Finding the biaxial strain in the (100) plane that gives SiO2 (I4/mmm) a target mean nearest-neighbour distance

The task is to find the biaxial strain in the (100) plane at which SiO2 (I4/mmm) has a mean nearest-neighbour distance of 1.614 Å, to within 0.001 Å. The calculations use PBE in the unnamed plane-wave code. We can only run the calculation at the following settings: -2, -1, 0, +1 and +2 %.

We begin with +1 %, which gives 1.620 Å.

The current value is too high, and since stretching a crystal usually moves its atoms apart, we choose -1 % for the next run. It yields 1.614 Å.

That is close enough. The setting we were looking for is -1 %, with 1.614 Å, found in two runs.